For PbTiO3 (cubic perovskite), we want a pressure of −2.45 GPa (within 0.60 GPa) and ask which isotropic strain gives it. Calculations with PBE in the unnamed code were used to find out. The runs were limited to -1.05, -0.68, +0.43 and +1.2 %, so no other settings were available to us.

The first run, at −0.68 %, gives 3.71 GPa.
Our current value is too high. From physics we expect that compressing the lattice raises the pressure. Following that, we chose +1.2 %, and it gave −5.72 GPa.
A linear estimate based on the last two runs gives about +0.55 %. We ran +0.43 %, as close to that as possible, and obtained −2.17 GPa.
This meets the target of −2.45 GPa within the tolerance, which ends the search.